Which of 8 crystals of three elements has a minimum direct gap of 4.3 eV, within 0.1 eV? The minimum direct gap is calculated with PBEsol in the unnamed code for one candidate at a time.

Values of the formation energy for all candidates are available from earlier calculations and appear below.

<table>
<tr><th>candidate</th><th>structure</th><th>formation energy (eV/atom)</th></tr>
<tr><td>LiAlS2</td><td>I-42d</td><td>-1.2925</td></tr>
<tr><td>La3Au3As4</td><td>I-43d</td><td>-0.9433</td></tr>
<tr><td>Pb3Se2S</td><td>C2/m</td><td>-0.5426</td></tr>
<tr><td>HfCu2Se3</td><td>C2/m</td><td>-0.7291</td></tr>
<tr><td>MgZnSe2</td><td>R3m</td><td>-0.9220</td></tr>
<tr><td>Zr2TiO6</td><td>C222</td><td>-3.1033</td></tr>
<tr><td>ZrSi7C8</td><td>Pm</td><td>-0.1446</td></tr>
<tr><td>ZnSnO3</td><td>R32</td><td>-1.5775</td></tr>
</table>

The choice is guided by earlier results for crystals of three elements: in these, a higher formation energy mostly comes with a smaller minimum direct gap. To begin with, HfCu2Se3 is calculated and yields 0.6 eV. Too low a result calls for a lower formation energy, and Zr2TiO6, with -3.1033 eV/atom, gives 4.3 eV. Since this is within the tolerance of the target value, this crystal is the one that was looked for, found after two runs.